The question here is which of 14 point defects in crystals that contain sulfur has a change in volume per atom of −3.634 %, within 0.200 %. The change in volume per atom was calculated with rVV10 in the unnamed plane-wave code, for one candidate at a time.

The table below gives the distance to the site's neighbours for each candidate, as obtained in earlier calculations.

```
candidate	crystal structure	defect	mean distance to neighbours (Å)
GaInSeS	P-6m2	12.5% Pb	2.82
ZrWTe2S2	P-6m2	Se-doped, cell of 24 atoms	2.59
Ta2W2TeS7	P3m1	Nb-doped, cell of 48 atoms	2.63
NbS3	P-1	Mo-doped, cell of 32 atoms	2.55
NbMoS4	P-6m2	6.25% Sb	2.98
MoS2	P6_3/mmc	Sn-doped, cell of 24 atoms	3.03
Zr3PtTe4S4	Pm	Cl-doped, cell of 24 atoms	2.91
Ge2SeS	Pmn2_1	I-doped, cell of 32 atoms	3.02
WMoSe3S	Pmn2_1	V-doped, cell of 24 atoms	2.50
HfS2	CdI2 type	Pt-doped, cell of 27 atoms	2.48
NbSnSeS3	Cm	As-doped, cell of 36 atoms	2.53
Pt2Sn3S10	C2/m	Br-doped, cell of 45 atoms	2.90
PtS2	CdI2 type	Si-doped, cell of 27 atoms	2.40
ZrS3	P2_1/m	25% V, +2% biaxial strain in the (001) plane	2.58
```

The choice is guided by earlier results for point defects in crystals that contain sulfur: those with a larger distance to the site's neighbours mostly also have a larger change in volume per atom.

1. For the first candidate, V-doped WMoSe3S, the calculation yields a change in volume per atom of −0.662 %.
2. The value lies above the target. A crystal with a smaller distance to the site's neighbours is therefore next: Si-doped PtS2, whose distance to the site's neighbours is 2.40 Å. It gives −3.607 %.

This crystal satisfies the target of −3.634 %, which ends the search.